## Setting the volume per atom of Li2Te (antifluorite) by strain along [111] under uniaxial stress

The goal is the strain along [111] under uniaxial stress at which Li2Te (antifluorite) has a volume per atom of 22.37 Å³, to within 0.03 Å³. Each run uses PBEsol in GPAW. Only -1.2, 0, +1.2 and +2.4 % are open to calculation.

At 0 %, the result is 22.55 Å³. The value so far is too high. Since stretching a crystal usually gives it more volume, the next setting is -1.2 %. It gives 22.39 Å³. This is within the tolerance. The search ends.